The task is to find, among 12 crystals of three elements, a crystal with an elastic constant C11 of 199.01 GPa, give or take 10.00 GPa. We compute the candidates one by one with PET-OMat-S in UPET.

Here is the volume per atom of each candidate, taken from earlier calculations.

| candidate | structure | volume per atom (Å³) |
|---|---|---|
| MnPtGe | P6_3/mmc | 15.4 |
| GaAuS2 | R-3m | 21.0 |
| CdCuO2 | P3m1 | 14.0 |
| TaAg4W3 | Im-3m | 16.9 |
| Ta2WC3 | P-3m1 | 11.0 |
| GaAuSe2 | P-3m1 | 21.1 |
| CuRhO2 | R-3m | 12.0 |
| MnNi2O4 | spinel | 10.6 |
| VMoN2 | R-3m | 9.5 |
| Au3Pd3Sn2 | R3m | 18.1 |
| Co3Cu3Pt2 | P4mm | 12.6 |
| Pt2NCl | P-4m2 | 15.8 |

We use a trend from earlier results for crystals of three elements: where the volume per atom is larger, the elastic constant C11 is mostly lower.

1. We calculate VMoN2 first and get 414.96 GPa.
2. This is too high, so we pick a crystal with a larger volume per atom: MnPtGe, at 15.4 Å³. It gives 201.97 GPa.

This crystal fits, and the search is done after two runs.